Finding the biaxial strain in its plane that gives GeSe (single layer) a set electron affinity

This section looks at the electron affinity of GeSe (single layer). We look for the biaxial strain in its plane where it equals 3.451 eV, within 0.010 eV. All runs use PBE in GPAW. The runs are limited to 0, +0.75, +1.5 and +3 %.

At 0 %, the first run gives 3.387 eV. The search started at one end of the range, and the result was too low. That leaves only the settings on one side. I chose +0.75 % for the next run. The result was 3.448 eV. This is within the tolerance of the target, so the search ends.